Using MACE-MPA-0 in MACE 0.3.16, we calculate the volume per atom of 14 crystals of the WC type one by one until a value of 15.00 Å³, within 0.60 Å³, is found. Below, each candidate is listed with its known mean atomic mass.

| candidate | mean atomic mass (u) |
|---|---|
| CoAg | 83.4 |
| InNi | 86.8 |
| InAg | 111.3 |
| GaN | 41.9 |
| ZnCo | 62.2 |
| TaP | 106.0 |
| ZrTe | 109.4 |
| InCu | 89.2 |
| InAu | 155.9 |
| CrP | 41.5 |
| MnNi | 56.8 |
| ErSc | 106.1 |
| BP | 20.9 |
| LuZr | 133.1 |

Among crystals of the WC type, a higher mean atomic mass mostly goes with a larger volume per atom, according to earlier results. The search uses this trend. InAg is calculated first and gives a volume per atom of 21.21 Å³. This is above the target, so a crystal with a lower mean atomic mass is next: ZnCo, with 62.2 u. It gives 12.30 Å³. Drawing a straight line through the last two points gives a mean atomic mass of about 77.1 u for the target. CoAg, with 83.4 u, is the nearest of those left and gives 14.73 Å³. This crystal is therefore the one sought, found after three runs.